The search described here concerns the biaxial strain in the (001) plane at which the density of CdTe (zinc blende) attains 5.726 g/cm³, allowing a deviation of 0.009 g/cm³. It relies on calculations with Stillinger-Weber, run in LAMMPS. Only the settings 0, +1, +2 and +3 % are accessible to calculation.

The starting point is +2 %, which gives 5.664 g/cm³.

It is known that stretching a crystal usually lowers its density. As the value at this stage is too low, the search proceeds to +1 %, which gives 5.725 g/cm³.

The target is thereby reached within the tolerance, and the search closes after two runs.